The target is a mean nearest-neighbour distance of 2.7217 Å for Ta3Nb3Sn2 (Pmm2), with a tolerance of 0.0040 Å. The setting to be varied is the share of Nb replaced by Zr. All runs use PBE in CP2K 2026.2. Calculations are available only at the following settings: 0, 33.3, 66.7 and 100 %.

We begin at 66.7 %. The result is 2.7765 Å. The value is too high, but one run gives no direction. A further run at 100 % is needed. It yields 2.7807 Å. This step took us in the wrong direction. A run at 33.3 %, on the other side, gives 2.7239 Å. This lies within the tolerance of the target, so the search ends.